**Target density of states near the Fermi level for YOs2 (P6_3/mmc): a search over the biaxial strain in the (0001) plane**

At which biaxial strain in the (0001) plane does the density of states near the Fermi level of YOs2 (P6_3/mmc) come to 0.943 states/eV per atom, within 0.003 states/eV per atom? I answered this with calculations using r2SCAN in VASP. Only 0, +1.2, +2.4 and +3.6 % can be used as settings.

At +2.4 %, the first calculation yields 0.935 states/eV per atom.
This is below the target, and a single run does not show which way to go, so I made a second run at 0 %. It gives 0.871 states/eV per atom.
The last step went in the wrong direction, so I moved to the other side, to +3.6 %. It gives 0.952 states/eV per atom.
Since the target of 0.943 states/eV per atom lies between the results of the adjacent settings +2.4 % and +3.6 %, and neither is within the tolerance, the search stops here without a match. I take +2.4 % as the closest setting (0.935 states/eV per atom). A linear estimate puts the target at about +3.0 %.